The task for Mn2NiSnO6 (R3) is to find the biaxial strain in the (0001) plane that brings its maximum atomic spin moment to 3.84 μB, within 0.01 μB, using PBE calculations in GPAW 26.7.0. Runs can be done at -1.5, 0, +1.5 and +3 % only.

A first run is made at +1.5 % and gives 3.92 μB. That is too high, and one run does not show which way to move, so a second run goes at -1.5 %. It gives 3.75 μB.

Fitting a straight line to the last pair of runs points to about +0.1 %. At 0 %, the nearest setting on offer, the result is 3.84 μB. Close enough to 3.84 μB. Done after three runs.

All runs described above are listed below in the order they were made.

\begin{tabular}{lr}
\hline
strain (\%) & max. spin moment of an atom (μB) \\
\hline
1.5 & 3.92 \\
-1.5 & 3.75 \\
0 & 3.84 \\
\hline
\end{tabular}